The aim is to find the biaxial strain in the (0001) plane at which the Fermi velocity of HfTe2 (CdI2 type) comes to 3.940 ×10⁵ m/s, within 0.100 ×10⁵ m/s. Calculations with r2SCAN+D3(BJ) in VASP are used for this. Runs can be carried out at the following settings only: -3.6, -2.4, -1.2 and 0 %.

The first run, at -3.6 %, gives 5.313 ×10⁵ m/s. Since the first run was made at an extreme setting and returned a value that was too high, the search can continue in one direction only. The next run used -1.2 % and gave 4.231 ×10⁵ m/s. A straight line through the last two runs reaches the target at about -0.6 %. The nearest setting available is 0 %, which gives 3.626 ×10⁵ m/s. No setting meets the tolerance. The target of 3.940 ×10⁵ m/s lies between the results for -1.2 % and 0 %, which are neighbouring settings, but neither result is close enough. The closer of the two is -1.2 %, with 4.231 ×10⁵ m/s. A straight line between the two results reaches the target at about -0.6 %.